Which of 8 point defects in crystals that contain oxygen has a change in volume per atom of 4.420 %, within 0.500 %? We calculate the change in volume per atom for one candidate at a time, with PBE in CP2K.

From earlier calculations we already know the distance to the site's neighbours for each candidate:

```
candidate	crystal structure	defect	mean distance to neighbours (Å)
AlAgO2	R-3m	Mg-doped, cell of 28 atoms	2.0782
GaInBi2O6	R3	Cd-doped, cell of 30 atoms	2.2205
IrO2	P4_2/mnm	H-doped, cell of 24 atoms	1.9202
MgZnO2	P4/mmm	Bi-doped, +3% biaxial strain in the (001) plane, cell of 32 atoms	2.3550
CsAlO2	Fd-3m	Cl-doped, cell of 32 atoms	2.3987
Mg3CdO4	P4/mmm	Cl-doped, −1% biaxial strain in the (001) plane, cell of 32 atoms	2.5629
ZrSO	P4/nmm	As-doped, cell of 24 atoms	2.9594
ZrTiPb2O6	P4mm	16.7% P	2.5762
```

In earlier results for point defects in crystals that contain oxygen, the change in volume per atom mostly rises with the distance to the site's neighbours, so a larger distance to the site's neighbours points to a larger change in volume per atom. This guides our choice.

The first candidate is H-doped IrO2, with a change in volume per atom of -0.861 %. Too low. We pick a crystal with a larger distance to the site's neighbours, Cd-doped GaInBi2O6 (2.2205 Å), and get -2.058 %. Cd-doped GaInBi2O6 does not follow the rule of thumb, since its result is further from the target. So distance to the site's neighbours is only a rough guide, and the search continues. Since the value is too low, the next candidate has a larger distance to the site's neighbours: Cl-doped Mg3CdO4 with 2.5629 Å, giving 12.274 %. A straight line through the last two results puts the target at a distance to the site's neighbours of about 2.3753 Å. Of the crystals left, Bi-doped MgZnO2 (2.3550 Å) comes nearest, and it gives 4.604 %. That is close enough to the target of 4.420 %, so this crystal is the answer.